Tuning the volume per atom of Ba2ZnWO6 (Fm-3m) by strain along [110] under uniaxial stress

At what strain along [110] under uniaxial stress does Ba2ZnWO6 (Fm-3m) have a volume per atom of 13.26 Å³, within 0.01 Å³? Calculations with PBEsol in VASP 6.6.1 answer this. Runs exist for -2.4, -1.2, 0, +1.2 and +2.4 % only.

The search begins at 0 %, with a result of 13.23 Å³.

The value so far is too low. Since stretching a crystal usually gives it more volume, the next setting is +1.2 %, on the side this points to. It gives 13.30 Å³.

Settings 0 % and +1.2 % sit next to each other, and their results enclose 13.26 Å³ without either falling within the tolerance. Closest is 0 %, giving 13.23 Å³. A linear estimate puts the target at about +0.5 %.